To find the share of Zn replaced by Cd giving Zn4TeSe2S (P-42m) a mean nearest-neighbour distance of 2.450 Å (tolerance 0.006 Å), a series of PBEsol calculations was run in VASP. Runs are limited to 0, 25, 50, 75 and 100 %.

At 0 %, the calculated value is 2.412 Å. Starting from an end setting gave a result that is too low. The search therefore proceeds in the one direction left open, to 25 %, where the result is 2.439 Å. Direction correct, step insufficient. The next run at 75 % gives 2.494 Å. The target is bracketed by 25 % and 75 %. A run at 50 %, which lies between the two, gives 2.470 Å. The target of 2.450 Å falls between the results for 25 % and 50 %, which are neighbouring settings, but neither result is within the tolerance. No available setting meets the target. The nearest result is 2.439 Å, from 25 %. A straight line between the two results gives 2.450 Å at about 34 %.